**Finding the biaxial strain in the (010) plane that gives La2AlGa3Ni2 (Amm2) a prescribed volume per atom**

At what biaxial strain in the (010) plane does the volume per atom of La2AlGa3Ni2 (Amm2) come to 20.7 Å³? A result within 0.1 Å³ is accepted, and each run is made with MACE-MPA-0 in MACE 0.3.16. Only a limited set of settings is available for the calculations, namely -3, -1.5, 0, +1.5 and +3 %.

The first run, at −3 %, gives 19.4 Å³. The next setting is fixed by the observation that stretching a crystal usually gives it more volume. As the present value is too low, the run is made at −1.5 %. It gives 19.9 Å³.

Drawing a straight line through the two most recent results places the target at about +0.9 %. The calculation is carried out at +1.5 %, the setting closest to this, giving 20.7 Å³. The required value, 20.7 Å³, is reproduced within the tolerance, and the search is concluded.

All runs described above are listed below in the order in which they were carried out.

| strain (%) | volume per atom (Å³) |
|---|---|
| −3 | 19.4 |
| −1.5 | 19.9 |
| 1.5 | 20.7 |